Search over biaxial strain in the (001) plane for a wanted mean nearest-neighbour distance of Mn2CoIr (C2/m)

The mean nearest-neighbour distance of Mn2CoIr (C2/m) is to reach 2.5084 Å within 0.0020 Å. The biaxial strain in the (001) plane needed is found by calculations with PET-OMat-S in UPET. Calculations can be run at 0, +1, +2 and +3 % and at no other settings.

At +3 %: 2.5152 Å. +1 % comes next, because the value is too high and stretching a crystal usually moves its atoms apart. It yields 2.4886 Å.

The target lies between the results at +1 % and +3 %, so next +2 %: 2.5075 Å. The search is complete after three runs, as this result lies within tolerance. Interpolation between runs puts exactly 2.5084 Å at about +2.12 %.

The table lists every run in the order performed.

| strain (%) | mean nearest-neighbour distance (Å) |
|---|---|
| 3 | 2.5152 |
| 1 | 2.4886 |
| 2 | 2.5075 |